Our question is simple to state: what shear strain between [001] and [100] brings the mean nearest-neighbour distance of GeO2 (rutile) to 1.882 Å, to within 0.002 Å? Calculations with rigid-ion Morse in LAMMPS will tell us. Runs are available at 0, +1.8, +3.6 and +5.4 % and at no other settings.

The first run, at +5.4 %, gives 1.855 Å. The value from the first run, made at the end of the range, is too low. The remaining settings all lie on one side, so +3.6 % comes next. It yields 1.868 Å.

A straight line through the last two runs reaches the target at about +1.7 %. The nearest available setting is +1.8 %, which gives 1.882 Å. We are now close enough to the target of 1.882 Å, and the search is complete after three runs.

To close this part, the following table gathers all the runs in the order they were carried out.

```
strain (%)  mean nearest-neighbour distance (Å)
5.4                                       1.855
3.6                                       1.868
1.8                                       1.882
```